The target was a lattice parameter b of 2.546 Å for BC2N (Pmm2), within 0.010 Å, reached by varying the share of N replaced by P. The calculations used PBEsol in the unnamed plane-wave code. Runs were possible only at 0, 33.3, 66.7 and 100 %.

Run 1 was made at 33.3 % and gave 2.661 Å. One run above the target left the direction open, so the next was made at 66.7 %. It gave 2.758 Å.

Since the last step had moved away from the target, 0 % was tried next, on the opposite side. It returned 2.549 Å. The result fell inside the tolerance, so no further runs were made. The search took three runs.